Biaxial strain in the (111) plane required for a given density of BN (zinc blende)

The biaxial strain in the (111) plane is sought at which BN (zinc blende) has a density of 3.32 g/cm³, with a tolerance of 0.01 g/cm³. Calculations with GFN1-xTB in tblite 0.8.0 decide the question. Runs can be performed at -1.5, 0, +1.5 and +3 %, and at no other setting.

Starting at -1.5 %, the result is 3.59 g/cm³. Present result: too high. Relevant relation: stretching a crystal usually lowers its density. Next setting: 0 %. Result at 0 %: 3.50 g/cm³. A straight line through the last two runs reaches the target at about +3.0 %. The nearest available setting is +3 %, which gives 3.32 g/cm³. The tolerance is met, and no further runs are needed. The search took three runs.